The aim is to locate the pressure for which Ti2MoN3 (Immm) has a lattice parameter c of 9.0094 Å, accurate to 0.0050 Å, and SIESTA 5.4.2 calculations at the LDA level serve this purpose. It should be kept in mind that the available settings are limited to 0, 3, 6 and 12 GPa.

The search begins at 6 GPa, where the result is 8.9833 Å. The result so far was too low, and since pressure usually shortens the lattice parameters, the next run used 3 GPa, which gave 9.0068 Å. Since 9.0068 Å, obtained at 3 GPa, meets the target of 9.0094 Å, the search concludes after two runs.